Find, among 9 crystals that contain manganese, one with an elastic constant C33 of 236 GPa within 7 GPa. Each candidate is calculated in turn with SevenNet-0 in SevenNet 0.13.0. Below, formation energy for each candidate, taken from earlier calculations.

| candidate | formation energy (eV/atom) |
|---|---|
| VMnZnAl9 (P-6m2) | −0.139 |
| Mn3Al6CoCu2 (P4/mmm) | −0.330 |
| Mn3Ni2Pt3 (P4mm) | −0.112 |
| MnCuS2 (R-3m) | −0.318 |
| Mn3Fe2Co3 (R-3m) | 0.032 |
| MnCo3 (P-6m2) | 0.032 |
| MnCo2Ni (P3m1) | 0.056 |
| ScMn3Fe3Sn6 (P6mm) | −0.149 |
| MnCoNi6 (P4/mmm) | 0.007 |

Earlier results for crystals that contain manganese show that a higher formation energy mostly goes with a higher elastic constant C33. This guides the choice.

Candidate 1 is Mn3Ni2Pt3, which gives 211 GPa.

Too low, so the next pick has a higher formation energy: MnCoNi6, 0.007 eV/atom, giving 237 GPa.

The search ends here: this crystal is the one sought, after two runs.